The task is to find the biaxial strain in the (001) plane that gives ZrHfO4 (P-4m2) a density of 8.00 g/cm³ within 0.02 g/cm³. Each run is an r2SCAN calculation in VASP. Only -1.2, 0, +1.2 and +2.4 % are available as settings for the runs.

The first run is at 0 % and gives 8.31 g/cm³. So far the value is too high. The next setting follows from the fact that stretching a crystal usually lowers its density, which points to +1.2 %. Its result is 8.15 g/cm³. A straight line through the last two runs reaches the target at about +2.3 %. The nearest available setting is +2.4 %, which gives 7.99 g/cm³. That is within the tolerance, so the search stops here.